Volume per atom of Cs2InSbBr6 (Fm-3m) as a function of biaxial strain in the (111) plane

For Cs2InSbBr6 (Fm-3m), the question is which biaxial strain in the (111) plane gives a volume per atom of 37.737 Å³ within 0.020 Å³. Each run is a PBEsol calculation in VASP. The entries for this crystal cover -3, -2, -1 and 0 % and no other settings.

The search begins at 0 % with a result of 38.066 Å³.

The value so far is too high. Since stretching a crystal usually gives it more volume, the next run uses -2 %, which gives 37.737 Å³.

The result meets the target of 37.737 Å³ within the tolerance. The search is complete.